# Finding the pressure that gives BiSCl (Pnma) a target volume per atom

This page tracks a search for the pressure that brings the volume per atom of BiSCl (Pnma) to 22.1 Å³ within 0.2 Å³, with each run done in GPAW 26.7.0 at the PBE+D3(BJ) level. The settings open to us are 0, 1.5, 3 and 6 GPa, and no runs are possible in between.

At 0 GPa, the first calculation yields 25.2 Å³. Our current value is too high. Physics points the way here: pressure lowers the volume per atom. Following that, we moved to 1.5 GPa and obtained 24.0 Å³.

Drawing a straight line through the last two results puts the target near 3.9 GPa, so we run at 3 GPa, the closest setting available, and get 23.2 Å³. The linear estimate from the last two runs is about 5.1 GPa. The closest setting we can use is 6 GPa, which yields 22.1 Å³. That is close enough to the target of 22.1 Å³, and no further runs are needed.